Band gap across crystals that contain indium: a screening study

Using PBE0@PBE in GPAW, candidates from 15 crystals that contain indium are calculated one after another to find a band gap of 2.320 eV, within 0.090 eV. Relaxation of the crystal structures had been done beforehand with LDA.

Each candidate's mean atomic mass, known beforehand, appears in the table below.

| candidate | structure | mean atomic mass (u) |
|---|---|---|
| InP | wurtzite | 72.9 |
| Al2InSb3 | P3m1 | 89.0 |
| InAlN2 | P-6m2 | 42.5 |
| Ga7InN8 | P3m1 | 44.7 |
| In2Cd3GeO8 | Cm | 54.8 |
| InP | zinc blende | 72.9 |
| In3AsP2 | P6_3mc | 80.2 |
| Al2InAs3 | I-4m2 | 65.6 |
| AlGaIn2As4 | Pmm2 | 78.3 |
| Al3InN4 | Pm-3m | 31.5 |
| YInAg2Se4 | I-4 | 91.9 |
| InHO2 | Pmn2_1 | 37.0 |
| Al2InBAs4 | Pm | 59.9 |
| Ga2InN3 | P3m1 | 49.4 |
| In2O3 | R-3c | 55.5 |

Among crystals that contain indium, a higher mean atomic mass has mostly gone with a smaller band gap in earlier results. The choice of candidates follows this trend. First in line is In3AsP2, whose band gap is 1.765 eV. The value lies below the target, so the search turns to a lower mean atomic mass and takes Al2InAs3, at 65.6 u. This gives 2.578 eV. With the result too high, InP (wurtzite) is chosen for its higher mean atomic mass of 72.9 u. It yields 2.262 eV. This crystal is the one the search was looking for, found after three runs.